One at a time, 13 crystals that contain zinc are calculated with PBE+D3 in CP2K 2026.2 until one gives a mean nearest-neighbour distance of 2.45 Å within 0.03 Å. The table below lists the known mean atomic mass of every candidate.

| candidate | structure | mean atomic mass (u) |
|---|---|---|
| MgZn2Te3 | Imm2 | 89.64 |
| La6ZnGeC2 | P4/mmm | 99.55 |
| Zn2Au | antifluorite | 109.24 |
| ZnSn3O4 | Amm2 | 60.69 |
| Zn5SnS6 | P3m1 | 53.16 |
| ZnGeN2 | P3m1 | 41.51 |
| Zn3CdTe4 | P-43m | 102.37 |
| ZnCd3O4 | C2/m | 58.33 |
| ZnSnO2 | P4mm | 54.02 |
| Zn4SiSnO8 | F-43m | 38.31 |
| Zn4CdTeS4 | R3m | 62.98 |
| Zn4P2S | P4/mmm | 50.79 |
| Zn2InCuSe4 | I-42m | 78.13 |

For crystals that contain zinc, earlier results show that a higher mean atomic mass mostly goes with a larger mean nearest-neighbour distance. This trend guides the choice of the next candidate.

The calculation for ZnCd3O4 comes first and returns 2.27 Å. Next is Zn2InCuSe4, whose mean atomic mass of 78.13 u is higher. Its result is 2.45 Å. With this, the crystal sought is found after two runs.